We searched for the strain along [0001] under uniaxial stress that brings the band gap of TiSiC2 (P6_3mc) to 1.67 eV within 0.01 eV, calculating each setting with LAK in VASP 6.6.1. Calculations are available only at -3, -1.5, 0, +1.5 and +3 %, so the answer is limited to these settings.

A first calculation at 0 % yields 1.62 eV. That falls short of the target. To learn which way to move, we ran a second calculation at +1.5 %, with a result of 1.57 eV. A straight line through the last two runs reaches the target at about -1.5 %. The nearest available setting is -1.5 %, which gives 1.66 eV. This lies within the tolerance around the target of 1.67 eV, so the search ends after three runs.